Which pressure gives GeTe (R3m) a band gap of 0.35 eV? The tolerance is 0.01 eV. Runs with PBEsol in SIESTA 5.4.2 settle this. Runs are available only at the following settings: 0, 1, 2 and 4 GPa.

Run one is at 0 GPa. It gives 0.48 eV. The first setting tried was the outermost one available. The value it produced was too high. Only one direction is left open. The next run uses 1 GPa and returns 0.43 eV. A straight line through the two latest points reaches the target at roughly 2.6 GPa. The setting 2 GPa comes closest. The run there gives 0.35 eV. The result matches the target of 0.35 eV within the tolerance. The search stops after three runs.